At which pressure does the lattice parameter a of HfAlPd2 (Heusler) come to 6.3430 Å, within 0.0080 Å? Calculations with r2SCAN in GPAW are used to answer this. Runs can be performed at 0, 4, 8 and 16 GPa, and at no other setting.

At 0 GPa, the first run yields 6.3924 Å. It is known that pressure usually shortens the lattice parameters. As the value was too high, the search moved to 4 GPa, and the result was 6.3455 Å. This lies within the tolerance of the target value, and the search ends here.